For PbF2 (P2_12_12_1), the electron affinity should be 2.044 eV, within 0.040 eV. Which thickness of a film with (001) faces gives this? HSEsol calculations in VASP 6.6.1 are used to find out. Before these calculations, the structures were relaxed with PBEsol. The available settings are 4, 8, 12.1 and 16.1 Å, and no others.

First run: 4 Å. Result: 1.322 eV. The first run sat at an end of the range. Its value was too low. So only the settings on one side are left. We try 12.1 Å next and get 2.030 eV. That is close enough. The search took two runs.